# Adjusting pressure to bring Co2Ni2SiGe (P-6m2) to a target mean nearest-neighbour distance

I want the pressure at which Co2Ni2SiGe (P-6m2) has a mean nearest-neighbour distance of 2.3180 Å, to within 0.0010 Å. The runs are PET-OMat-S calculations in UPET. My calculations are restricted to 0, 2, 4, 6 and 8 GPa, so the answer has to come from those runs.

I start at 0 GPa, which gives 2.3394 Å. The value so far is too high. Since pressure usually brings the atoms closer together, I moved to 4 GPa, which gives 2.3251 Å. A straight line through the last two runs reaches the target at about 6.0 GPa. The nearest available setting is 6 GPa, which gives 2.3183 Å. The result matches the target of 2.3180 Å closely enough, so I end the search.

Below is each run from the steps above, kept in the order I carried them out.

\begin{tabular}{lr}
\hline
pressure (GPa) & mean nearest-neighbour distance (Å) \\
\hline
0 & 2.3394 \\
4 & 2.3251 \\
6 & 2.3183 \\
\hline
\end{tabular}